This section searches 10 bismuth-doped crystals for a change in volume per atom of 0.97 %, with a tolerance of 0.20 %. The change in volume per atom of each candidate is computed in turn with the unnamed code at the PBEsol level. The following table gives the distance to the site's neighbours of every candidate. These values come from earlier calculations.

\begin{tabular}{lrrr}
\hline
candidate & crystal structure & defect & mean distance to neighbours (Å) \\
\hline
Mg2ZnCdO4 & Pmm2 & Bi-doped, cell of 32 atoms & 2.39 \\
Zr3Ti3SiGe2 & P-62m & Bi-doped, cell of 54 atoms & 2.88 \\
HfTi3N4 & Cmmm & Bi-doped, cell of 32 atoms & 2.33 \\
Ga2TeS2 & I4\_1md & Bi-doped, cell of 40 atoms & 2.71 \\
Si4SnC5 & R3m & Bi-doped, cell of 40 atoms & 2.17 \\
Si5Ge6Sn & P3m1 & Bi-doped, cell of 48 atoms & 2.70 \\
SiSn & R3m & Bi-doped, cell of 32 atoms & 2.87 \\
ZnCd3HgSe5 & Cm & Bi-doped, cell of 40 atoms & 2.78 \\
TiV3O8 & C2/m & Bi-doped, cell of 36 atoms & 2.25 \\
CdHgSeS & Pmm2 & Bi-doped, cell of 32 atoms & 2.80 \\
\hline
\end{tabular}

Earlier results for bismuth-doped crystals show that those with a larger distance to the site's neighbours mostly have a smaller change in volume per atom. This was used to guide the choice.

For the first candidate, Bi-doped TiV3O8, the result is 5.41 %.

Since the value is too high, the next candidate should have a larger distance to the site's neighbours. Bi-doped CdHgSeS (2.80 Å) is chosen and gives 2.32 %.

Too high a value calls for a larger distance to the site's neighbours. The next candidate, Bi-doped Zr3Ti3SiGe2 with 2.88 Å, gives 1.09 %.

With this result the search is complete: this crystal is the one required.